### Searching crystals that contain molybdenum for a given formation energy

Among 14 crystals that contain molybdenum, which one has a formation energy of −1.074 eV/atom to within 0.040 eV/atom? I find out by calculating candidates one by one with rev-vdW-DF2, in CP2K. The mean nearest-neighbour distance of each candidate is known from earlier calculations and is listed below.

```json
[
  {"candidate": "ReW2MoSe8", "structure": "Pm", "mean nearest-neighbour distance (Å)": 2.552},
  {"candidate": "Ta2MoCN2", "structure": "Amm2", "mean nearest-neighbour distance (Å)": 2.066},
  {"candidate": "WMo3Te8", "structure": "Imm2", "mean nearest-neighbour distance (Å)": 2.755},
  {"candidate": "NbMo3Te6Se2", "structure": "Cm", "mean nearest-neighbour distance (Å)": 2.677},
  {"candidate": "NbMoSe4", "structure": "Cm", "mean nearest-neighbour distance (Å)": 2.576},
  {"candidate": "AgMo", "structure": "Pmma", "mean nearest-neighbour distance (Å)": 2.681},
  {"candidate": "W3MoTe8", "structure": "Imm2", "mean nearest-neighbour distance (Å)": 2.757},
  {"candidate": "WMo3Se3S5", "structure": "Pm", "mean nearest-neighbour distance (Å)": 2.445},
  {"candidate": "WMo3S8", "structure": "P6_3/mmc", "mean nearest-neighbour distance (Å)": 2.410},
  {"candidate": "W2MoSi4Ge2", "structure": "Fmm2", "mean nearest-neighbour distance (Å)": 2.619},
  {"candidate": "TaMo3Te6S2", "structure": "P-6m2", "mean nearest-neighbour distance (Å)": 2.676},
  {"candidate": "NbMoTe2Se2", "structure": "P3m1", "mean nearest-neighbour distance (Å)": 2.657},
  {"candidate": "WMo3S8", "structure": "Pmm2", "mean nearest-neighbour distance (Å)": 2.418},
  {"candidate": "NbMo2", "structure": "I4/mmm", "mean nearest-neighbour distance (Å)": 2.754}
]
```

Among crystals that contain molybdenum, a larger mean nearest-neighbour distance has mostly gone with a higher formation energy in earlier results. I let this guide which candidate to try.

I start with WMo3Te8 and obtain −0.122 eV/atom.

Too high. I therefore pick WMo3S8 (P6_3/mmc), whose mean nearest-neighbour distance is smaller at 2.410 Å, and obtain −1.091 eV/atom.

This crystal fits −1.074 eV/atom, and it ends the search after two runs.